The question here is at which pressure the density of AlAs (wurtzite) reaches 3.91 g/cm³, within 0.04 g/cm³. We answer it with PBEsol calculations in the unnamed code. Runs can be done at -2, -1, 0, 1.8, 4.2, 9, 18, 30, 45 and 60 GPa, but not at any setting in between or beyond.

A first calculation at 0 GPa yields 3.71 g/cm³. Physics helps here: pressure raises the density. As the current value is too low, we move to 30 GPa. The result is 4.75 g/cm³. A linear estimate from the last two runs points to about 5.8 GPa. We use 4.2 GPa, the nearest setting we can run, and obtain 3.90 g/cm³. This result is close enough, so no further runs are needed.